For KLaRuO4 (I4mm), the biaxial strain in the (001) plane is sought at which the density of states at the Fermi level comes to 0.82 states/eV per atom (within 0.03 states/eV per atom). Calculations with PBE in CP2K 2026.2 were used for this. It should be kept in mind that calculations are possible at 0, +1.5, +3 and +4.5 % and at no other settings.

The first run, at 0 %, gives 0.62 states/eV per atom. A result that is too low at the edge of the range leaves only one direction open. Accordingly, +3 % was chosen next, giving 0.87 states/eV per atom.

Since the target falls between the values obtained at 0 % and +3 %, a run at +1.5 % was made, giving 0.72 states/eV per atom. No setting was found that meets the tolerance. The target of 0.82 states/eV per atom lies between the results for the neighbouring settings +1.5 % and +3 %, but neither result falls within tolerance. The closest is +3 %, with 0.87 states/eV per atom. A straight line between the two results reaches the target at about +2.5 %.